This search concerns Mg2SiO4 (I4/mmm). We want its volume per atom to come to 9.13 Å³, within 0.02 Å³, by choosing the pressure. Each setting is calculated with PBE+D3(BJ) in VASP. The runs are limited to 0, 2.5, 5 and 10 GPa.

The first setting tried is 10 GPa. It yields 8.72 Å³. Our value is too low. It is known that pressure lowers the volume per atom. This points to 2.5 GPa as the next setting. With 2.5 GPa, the value is 9.03 Å³. A straight line through the last two runs reaches the target at about 0.1 GPa. The nearest available setting is 0 GPa. It gives 9.14 Å³. The value lies within the tolerance. We stop after three runs.